Runs with PBEsol in VASP are used to find the biaxial strain in the (0001) plane at which Si3SnO8 (P3) reaches a strain normal to the plane of 0.5 %. A deviation of up to 0.1 % is accepted. Calculations can be done for -3, -1.5, +1.5 and +3 % and for no other setting.

The first run, at +1.5 %, gives -0.4 %.

So far the result is too low. Since a crystal that is stretched in a plane usually gets thinner across it, the next run uses -1.5 %. The result is 0.4 %. The result lies within the tolerance. No further runs are needed.